Finding the strain along [100] under uniaxial stress that gives Hf3Nb2Mo3N8 (Pm) the wanted density

Calculations with SIESTA 5.4.2 at the PBEsol level are employed to determine the strain along [100] under uniaxial stress at which the density of Hf3Nb2Mo3N8 (Pm) equals 10.775 g/cm³ within 0.010 g/cm³. Only the settings -1.5, 0, +1.5 and +3 % are accessible to the calculations, which restricts the comparison to these points.

At 0 %, the initial calculation yields 10.845 g/cm³.

The result so far was too high, and since stretching a crystal usually lowers its density, the next run used +3 %, which gave 10.692 g/cm³.

Drawing a straight line through the last two points suggests roughly +1.4 %, so the run is made at the nearest setting, +1.5 %, which yields 10.772 g/cm³.

Since this meets the target of 10.775 g/cm³ within the tolerance, the search ended here, having required three runs in all.